This record asks which of 11 films that contain aluminium has a band gap of 0.7 eV, to within 0.1 eV. The band gap is calculated for one candidate at a time with PBE in VASP.

The candidates and their mean nearest-neighbour distances, as obtained in earlier calculations, are as follows:

| candidate | crystal structure | film | mean nearest-neighbour distance (Å) |
|---|---|---|---|
| Al4As3F3(010) | Cm | 4.0 Å | 2.038 |
| Al2Ni(001) | Immm | 8.0 Å | 2.570 |
| Al3Ni(111) | Cu3Au type | 11.1 Å | 2.608 |
| Al3SbAs2(11-20) | P3m1 | 8.3 Å | 2.499 |
| Al4SbAs3(010) | Cm | 10.4 Å | 2.490 |
| Al2In3As4P(11-20) | R3m | 4.2 Å | 2.494 |
| Sc2AlN3(001) | – | 13 Å, Sc at the surface | 2.075 |
| ZnAlInS4(11-20) | R3m | 9.9 Å | 2.347 |
| TaAl3(100) | I4/mmm | 9.7 Å | 2.716 |
| AlIn2N3(100) | Cmc2_1 | 15.4 Å | 1.987 |
| MgAl2C2(10-11) | P-3m1 | 10.5 Å | 2.084 |

For films that contain aluminium, earlier results link a larger mean nearest-neighbour distance to a smaller band gap in most cases, so candidates were chosen with this in mind.

The search begins with Al2Ni(001), whose band gap comes out at 0.0 eV. Too low. Moving to a smaller mean nearest-neighbour distance, the search takes ZnAlInS4(11-20), at 2.347 Å, which returns 1.3 eV. Taking the last two results as points on a straight line places the target at a mean nearest-neighbour distance near 2.450 Å. With 2.490 Å, Al4SbAs3(010) is the nearest remaining candidate. It gives 0.7 eV. The search ends with this crystal, whose result is within the tolerance.